Among 10 crystals of space group R3m, we look for one whose formation energy equals -1.68 eV/atom to within 0.10 eV/atom. The formation energy is calculated with BLYP in SIESTA 5.4.2, one candidate after another. The following table summarises the mean nearest-neighbour distance for all candidates, as obtained in earlier calculations.

\begin{tabular}{lr}
\hline
candidate & mean nearest-neighbour distance (Å) \\
\hline
K2TaNbO6 & 2.11 \\
ScTaPd2Si2 & 2.60 \\
TiAl2Ag & 2.87 \\
ScTaPd2Sn2 & 2.73 \\
ScTaPd2Pb2 & 2.78 \\
TiAl2Cu & 2.73 \\
ScTaPd2Ge2 & 2.63 \\
Zr4SeS7 & 2.62 \\
ZrTiPb2O6 & 2.09 \\
Hf4SeS7 & 2.59 \\
\hline
\end{tabular}

Our choice is guided by earlier results for crystals of space group R3m, in which a larger mean nearest-neighbour distance mostly went along with a higher formation energy.

Our first choice is K2TaNbO6, for which we obtain -2.82 eV/atom. As the last result is too low, we pick Hf4SeS7, whose mean nearest-neighbour distance of 2.59 Å is larger, and find -1.75 eV/atom. That falls within the tolerance, so the search ends here with this crystal after two runs.